Calculations with r2SCAN in the unnamed code are used to find the biaxial strain in the plane normal to [001] at which CaF2 (fluorite) has a shortest interatomic distance of 2.416 Å, within 0.006 Å. Runs are possible only at the following settings: -4.89, -0.29, 0 and +4.95 %.

At 0 %, a value of 2.355 Å is obtained in the first run. The value obtained so far is too low. Since stretching a crystal usually moves its atoms apart, +4.95 % was run next, and 2.416 Å was obtained. The target of 2.416 Å is thereby met within the tolerance. No further runs are needed.